Task: find the biaxial strain in the (001) plane at which the band gap of SiGeSn2O8 (P2/m) reached 0.99 eV, within 0.02 eV. Calculations were run with PBEsol in Quantum ESPRESSO 7.5. Runs were possible only at 0, +1.5, +3 and +4.5 %.

First run at 0 %: 1.45 eV.

The result of the first run, made at an end of the range of settings, was too high. That left only the settings on one side. +3 % was tried next and gave 1.15 eV.

From a straight line through the last two points, the target lay at about +4.6 %. At +4.5 %, the nearest available setting, the result was 0.99 eV.

The search ended here, since the result was inside the tolerance. Total: three runs.